Band gap of SiC (R3m) as a function of shear strain between [11-20] and [1-100]

At which shear strain between [11-20] and [1-100] does the band gap of SiC (R3m) reach 2.134 eV, within 0.010 eV? r2SCAN calculations in VASP 6.6.1 are used to find out. Runs are restricted to 0, +0.75, +1.5 and +2.25 %, with no intermediate settings possible.

At +1.5 %, the first calculation yields 2.199 eV. This is too high, and one run does not show which way to go. A second run at +0.75 % gives 2.268 eV. A straight line through the last two runs reaches the target at about +2.21 %. The nearest available setting is +2.25 %, which gives 2.127 eV. That matches the target of 2.134 eV within the tolerance, and the search stops here.